### Tuning the density of HfTa3C4 (Pm-3m) by pressure

The density of HfTa3C4 (Pm-3m) is to reach 13.916 g/cm³, within 0.020 g/cm³, by a suitable choice of pressure. Calculations with RPBE in VASP 6.6.1 find it. Only the settings 0, 2.5, 5 and 7.5 GPa can be used for runs.

Run 1, at 0 GPa, gives 13.698 g/cm³.

Because pressure raises the density, a result that is too low calls for 2.5 GPa next. It gives 13.814 g/cm³.

The last two runs, joined by a straight line, meet the target at about 4.7 GPa. At 5 GPa, the nearest setting, the result is 13.927 g/cm³.

This is within the tolerance, and the search stops here, after three runs.